## MgHgTe2 (I-42d): finding the thickness of a film with (110) faces for a given mean nearest-neighbour distance

Search for the thickness of a film with (110) faces that brings the mean nearest-neighbour distance of MgHgTe2 (I-42d) to 2.7612 Å, within 0.0005 Å. The values are calculated with PBEsol in the unnamed plane-wave code. Only the following settings are available: 6.8, 9.1, 11.4 and 13.7 Å.

The search begins at 9.1 Å, with a result of 2.7534 Å. A second run is needed to find the direction, since the value is too low. At 13.7 Å it gives 2.7633 Å. The target falls between the runs at 9.1 Å and 13.7 Å. Next: 11.4 Å, with 2.7609 Å. The tolerance is met. The search stops here.